## Setting the lattice parameter a of ZnGeP2 (I-42d) through the share of P replaced by Sb

For ZnGeP2 (I-42d), find the share of P replaced by Sb that gives a lattice parameter a of 5.6226 Å, within 0.0300 Å. Method r2SCAN, program unnamed. Only 0, 25, 50, 75 and 100 % are available as settings.

Start at 50 %, giving 5.7655 Å. Too high, and the direction is not yet known, so a second run at 75 %: 5.9510 Å. By a linear estimate the target lies at about 31 %. Next run at 25 %, the nearest setting: 5.6161 Å. This lies within tolerance. No further runs are needed.